We seek the pressure at which the volume per atom of BN (zinc blende) reaches 5.837 Å³ within 0.004 Å³, using calculations with r2SCAN in VASP. Computations were restricted to 0, 2, 4 and 6 GPa.

A first run at 0 GPa gives 5.897 Å³. The value so far is too high. Since pressure lowers the volume per atom, the next setting is 2 GPa, which gives 5.867 Å³. A straight line through the last two runs reaches the target at about 4.0 GPa. The nearest available setting, 4 GPa, gives 5.838 Å³. This meets the target within tolerance, which ends the search.